### Finding the share of Zn replaced by Cd that gives ZnO (rock salt) a chosen density of states near the Fermi level

At which share of Zn replaced by Cd does the density of states near the Fermi level of ZnO (rock salt) reach 0.224 states/eV per atom, to within 0.010 states/eV per atom? Calculations with vdW-DF3-opt2 in Quantum ESPRESSO are used to find out. Runs are possible at 25, 50, 75 and 100 % and at no other settings.

The first run, at 100 %, gives 0.308 states/eV per atom. With the first setting already at the limit of the range and its result too high, every remaining candidate lies on one side. Next in line is 50 %, with a result of 0.149 states/eV per atom. A linear estimate from the last two runs puts the target at roughly 74 %. We therefore run at 75 %, the closest available setting, and obtain 0.229 states/eV per atom. That is close enough to the target to count, and the search ends here.

Below, the runs just described are listed in the order in which they took place.

```
share replaced (%)  DOS within 0.4 eV of the Fermi level (states/eV per atom)
100                                                                     0.308
50                                                                      0.149
75                                                                      0.229
```